Of 8 crystals of space group P2_1/c, one with a minimum optical phonon frequency of 41.4 cm⁻¹, within 0.7 cm⁻¹, is sought. Each candidate is calculated in turn with HSE06+D3(BJ) in the unnamed code. The table lists the mean nearest-neighbour distance of each candidate as obtained in earlier calculations.

| candidate | mean nearest-neighbour distance (Å) |
|---|---|
| H3C8NOF2 | 1.22 |
| HC2 | 1.19 |
| H3C4O | 1.15 |
| TeH3C4 | 1.24 |
| H3C4S | 1.19 |
| H3SeC4 | 1.21 |
| C5F4 | 1.33 |
| CdH6C2 | 1.21 |

The choice is guided by earlier results for crystals of space group P2_1/c, in which those with a larger mean nearest-neighbour distance mostly have a lower minimum optical phonon frequency. First, C5F4. Result: 19.1 cm⁻¹. Too low. Next candidate, smaller in mean nearest-neighbour distance: HC2 (1.19 Å), with 34.9 cm⁻¹. Too low, so a crystal with a smaller mean nearest-neighbour distance is next: H3C4O, with mean nearest-neighbour distance 1.15 Å. It gives 40.9 cm⁻¹. The target is 41.4 cm⁻¹, and this crystal meets it. Total: three runs.